### Search over biaxial strain in the (0001) plane for a given mean nearest-neighbour distance of GaAlAs2 (P3m1)

This search varies the biaxial strain in the (0001) plane for GaAlAs2 (P3m1). The target mean nearest-neighbour distance is 2.469 Å, within 0.001 Å. Each run is a calculation with PBEsol in VASP 6.6.1. Only the settings 0, +1.5, +3 and +4.5 % can be computed.

The first run, at 0 %, gives 2.453 Å. The value so far is too low. Since stretching a crystal usually moves its atoms apart, the next setting is +1.5 %. It gives 2.469 Å. This matches 2.469 Å within the tolerance. The search stops after two runs.